Screening crystals of space group P-43m for a target Young's modulus

We are looking for a crystal with a Young's modulus of 270 GPa, give or take 8 GPa, among 11 crystals of space group P-43m. Each candidate is calculated in turn with AM05, using VASP 6.6.1. The table below gives the volume per atom of every candidate, taken from earlier calculations.

\begin{tabular}{lr}
\hline
candidate & volume per atom (Å³) \\
\hline
Zn3CdTe4 & 29.7 \\
SiGe7 & 22.8 \\
B4Sb3As & 16.8 \\
Si3Ge5 & 21.9 \\
CdHg3Te4 & 35.0 \\
Si7Ge & 20.4 \\
Be4Te3O & 17.4 \\
B4SbAs3 & 14.7 \\
Be4Se3O & 14.0 \\
In4Sb3P & 32.4 \\
Be4SO3 & 8.6 \\
\hline
\end{tabular}

Among crystals of space group P-43m, a larger volume per atom has mostly gone with a lower Young's modulus in earlier results. The search uses this as a guide. We begin with Be4Te3O. Its Young's modulus is calculated as 117 GPa. Below target, hence a candidate with a smaller volume per atom: Be4SO3, with 8.6 Å³, giving 275 GPa. This is the crystal we were looking for, so the search stops here.